This search aims to find the biaxial strain in the (0001) plane at which Al3GaInN5 (R3m) attains an in-plane stress of −6.3 GPa, to within 0.8 GPa, using MACE-MPA-0 calculations in MACE 0.3.16. Runs were possible at -2, -1, +1 and +2 % and at no other settings, which limits the question to these points.

The search opens with a run at −2 %, which gives −8.2 GPa.

The value so far was too low. Because more stretching needs more tensile stress, the next run used −1 %, which gave −4.0 GPa. The target of −6.3 GPa falls between the results for −2 % and −1 %, and since no setting lies between these two, the search stops here without success. Of the pair, −2 % comes closest, at −8.2 GPa. A linear estimate between the two gives about −1.5 %.